Which biaxial strain in the (11-20) plane gives AlGaInP3 (P3m1) a band gap of 1.855 eV, allowing 0.010 eV? The answer comes from calculations with HSE06@PBE, run in GPAW. The crystal structures had been relaxed with PBEsol before these calculations. Runs can only be done at 0, +0.75, +1.5 and +2.25 %. Nothing in between is available.

At 0 %, the first calculation yields 1.962 eV. With the first run at an extreme setting giving too high a value, there was only one way to go, and +0.75 % was run next, giving 1.918 eV. A straight line through the two latest runs crosses the target at about +1.82 %. The run at +1.5 %, nearest to this, gives 1.855 eV. This lies within the tolerance, and the search ends.